Our aim is to tune the share of La replaced by Y until the mean nearest-neighbour distance of La3TaO7 (Cmcm) equals 2.149 Å within 0.003 Å, with every step computed using PBEsol in VASP. For this question we are restricted to runs at 0, 16.7, 66.7, 83.3 and 100 %.

The first run, at 83.3 %, gives 2.087 Å.

The value so far lies below the target. Since one run cannot show the direction to go, we try 66.7 % next and obtain 2.092 Å.

The previous step moved toward the target without reaching it. We therefore continue to 16.7 %, where the result is 2.143 Å.

Since the value moved toward the target but fell short, we go on to 0 % and obtain 2.151 Å.

That is within the tolerance around the target of 2.149 Å, which brings the search to an end.

To close this part, the table below summarizes every run in the sequence in which it was carried out.

| share replaced (%) | mean nearest-neighbour distance (Å) |
|---|---|
| 83.3 | 2.087 |
| 66.7 | 2.092 |
| 16.7 | 2.143 |
| 0 | 2.151 |